Target: a pressure of 1.9 GPa ± 0.6 GPa for CdF2 (fluorite). Parameter varied: volume per atom. Method: BLYP, the unnamed code. Only the settings 13.035, 13.55, 13.832, 14.397 and 14.679 Å³ are available for the calculations.

An initial run at 14.397 Å³ returns -1.7 GPa. The current result is too low. It is known that a smaller volume means a higher pressure, so the search moves to 13.55 Å³, where the value is 4.0 GPa.

The last two runs, joined by a straight line, place the target at about 13.86 Å³. At 13.832 Å³, the nearest setting available, the result is 1.9 GPa. This is within the tolerance, and the search ends.

Each of the runs described is set out in the table that follows, in the order performed.

```
volume per atom (Å³)	pressure (GPa)
14.397	-1.7
13.55	4.0
13.832	1.9
```